# Hunting for a particular band gap among crystals that contain bismuth

The task is to find, among 8 crystals that contain bismuth, one with a band gap of 0.8 eV, give or take 0.1 eV. Candidates are calculated one by one with HSE06 in the unnamed code. Each structure had first been relaxed with r2SCAN, a separate method from that used for the calculations themselves. The candidates and their known values of mean atomic mass are these:

```
candidate	structure	mean atomic mass (u)
SrMg2BiSb	P3m1	93.4
GeBi2Te4	I-4m2	143.0
InBi	zinc blende	161.9
Sr2Mg3CdBi2Sb2	Cm	102.2
SrMgCdBiSb	P3m1	111.0
Sr2MgCd3Bi2Sb2	Cm	119.8
Sn3Bi	I-42d	141.3
InBi	wurtzite	161.9
```

Previous results for crystals that contain bismuth suggest a useful rule: where the mean atomic mass is higher, the band gap is mostly smaller. The search makes use of this.

First up is SrMg2BiSb: its band gap comes out at 1.4 eV. That is too high, so the next candidate should have a higher mean atomic mass: Sr2MgCd3Bi2Sb2, with 119.8 u. It gives 0.6 eV. A straight line through the last two points suggests a mean atomic mass near 113.2 u. Of those left, SrMgCdBiSb (111.0 u) comes closest, and yields 0.8 eV. With that result, the search has found its crystal, after three runs.